Picking a crystal by density from crystals of two elements

Among 9 crystals of two elements, I want the one whose density comes to 2.39 g/cm³ within 0.30 g/cm³. The density is calculated with PBEsol in VASP, candidate by candidate. The mean atomic mass is already known for every candidate:

| candidate | mean atomic mass (u) |
|---|---|
| KCl (NiAs type) | 37.27 |
| BeH2 (fluorite) | 3.68 |
| AgI2 (P-4m2) | 120.56 |
| TaS2 (CdI2 type) | 81.69 |
| LaGa2 (P6/mmm) | 92.79 |
| KBr (P6_3mc) | 59.50 |
| Ta4O (P1) | 147.96 |
| PbO (Cccm) | 111.60 |
| AlIn (Cmmm) | 70.90 |

Among crystals of two elements, a higher mean atomic mass has mostly gone with a higher density in earlier results, so I let the mean atomic mass guide my choice. Run 1 is TaS2, giving 7.18 g/cm³. Since the value is too high, I pick KCl, whose mean atomic mass is lower at 37.27 u. Result: 2.02 g/cm³. Too low. I switch to a higher mean atomic mass, choosing KBr at 59.50 u: 2.33 g/cm³. That is the one. I stop here.